We look for a crystal with an electron affinity of 3.127 eV, allowing 0.060 eV. There are 12 candidates, all films with (110) faces. The calculations use HSE06 in VASP 6.6.1, one candidate at a time. Relaxation of the structures was done earlier, with LDA.

The band gap of every candidate is known from earlier calculations. Here they are.

| candidate | crystal structure | film | band gap (eV) |
|---|---|---|---|
| ZnTe(110) | zinc blende | 4.2 Å | 3.3 |
| GaAs(110) | Pa-3 | 9.7 Å | 0.9 |
| InAlN2(110) | I-42d | 4.9 Å | 1.9 |
| GaSb(110) | zinc blende | 6.4 Å | 0.3 |
| Zn2Ge2BiAs3(110) | – | 8 Å, Bi at the surface | 0.6 |
| InSb(110) | – | 14 Å, Sb at the surface | 1.3 |
| TiO2(110) | I4_1/amd | 4.0 Å | 3.4 |
| BeSe(110) | zinc blende | 7.2 Å | 3.4 |
| ScAlN2(110) | P4/mmm | 12.8 Å | 2.3 |
| ZnSe(110) | zinc blende | 9.8 Å | 3.1 |
| CdTe(110) | zinc blende | 9.1 Å | 2.3 |
| LuYN2(110) | P4/mmm | 7.1 Å | 1.2 |

For films with (110) faces, those with a larger band gap mostly have a smaller electron affinity. This guides the choice. Start with InSb(110). The result is 3.622 eV. This is too high, so we need a larger band gap. InAlN2(110) has 1.9 eV. Its result is 3.852 eV. InAlN2(110) went the wrong way, against the rule of thumb. The band gap alone does not decide the result. We continue. To bring the value down, the next candidate is ZnSe(110), with a larger band gap of 3.1 eV. Its result is 3.176 eV. This is the crystal we were looking for.